The aim was to find the pressure at which the density of W2SeS3 (P3m1) reached 9.002 g/cm³, within 0.030 g/cm³. Calculations with GFN1-xTB in tblite were used to answer this. Calculations could be carried out only at 0, 1.5, 3 and 4.5 GPa.

The search began at 4.5 GPa, which gave 9.168 g/cm³. At this point the result was too high. It is known that pressure raises the density. The search therefore moved to 1.5 GPa, which gave 8.826 g/cm³.

A straight line through the last two runs reached the target at about 3.0 GPa. The nearest setting available was 3 GPa, which gave 9.006 g/cm³. This met the tolerance, and no further runs were needed. In total, three runs were made.